Among 8 crystals of space group P2_13, the one sought has a Grüneisen parameter of 2.2, allowing 0.1. Its Grüneisen parameter is obtained candidate by candidate with PBEsol in Quantum ESPRESSO 7.5.

Known values of the Debye temperature from earlier calculations are collected for all candidates here.

| candidate | elastic Debye temperature (K) |
|---|---|
| AlPt | 346.0 |
| ZrSO | 443.4 |
| TcSi | 533.2 |
| RuSi | 518.8 |
| ReSi | 397.8 |
| HfSO | 366.3 |
| AlPd | 417.9 |
| GaPd | 328.6 |

For crystals of space group P2_13, earlier results show that the Grüneisen parameter is mostly smaller where the Debye temperature is higher. This rule guides which candidate comes next.

The search opens with TcSi, whose Grüneisen parameter comes out as 1.7. With the result too low, AlPd is chosen for its lower Debye temperature of 417.9 K. It returns 2.0. From a linear estimate the target lies near a Debye temperature of 341.0 K. Among the candidates left, AlPt at 346.0 K is closest. It returns 2.1. This is the crystal the search was looking for, found after three runs.